In this exercise, we search 10 crystals of space group Pmmn for one with a band gap of 4.715 eV, to within 0.200 eV. Each candidate is calculated separately with HSE06@PBE in GPAW 26.7.0. The atomic positions and cell shapes were relaxed with PBEsol first.

Each candidate comes with a known mean atomic mass, shown in this table.

| candidate | mean atomic mass (u) |
|---|---|
| Nb2O5 | 38.0 |
| ZrHfSe4 | 97.6 |
| Hf2SiSnO8 | 52.6 |
| Ta2O5 | 63.1 |
| Mg2Zn2OF6 | 28.1 |
| Pb2SeS | 131.4 |
| ZrHfS4 | 66.3 |
| Ca2Mg2OF6 | 23.5 |
| Rb3AuGe4 | 93.0 |
| ZrHfO4 | 55.6 |

We pick candidates with one trend in mind. In earlier results for crystals of space group Pmmn, a higher mean atomic mass mostly came with a smaller band gap.

We start with Ta2O5. Its band gap is 3.996 eV. We need a higher result, which points to a lower mean atomic mass. Hf2SiSnO8, with 52.6 u, gives 4.631 eV. That meets the target of 4.715 eV within the tolerance, so this is the crystal we wanted.